## The strain along [010] under uniaxial stress at which Pt6Si5 (P2_1/m) reaches the wanted volume per atom

For Pt6Si5 (P2_1/m), we want a volume per atom of 15.32 Å³ (within 0.01 Å³) and ask which strain along [010] under uniaxial stress gives it. Calculations with PET-MAD-S 1.6 in UPET were used to find out. Only the settings -3, -2, -1 and 0 % were possible for the runs.

At 0 %, the result is 15.41 Å³. Our current value is too high. From physics we expect that stretching a crystal usually gives it more volume. Following that, we chose -2 %, and it gave 15.32 Å³. We stopped here, since this result is within the tolerance. In total the search took two runs.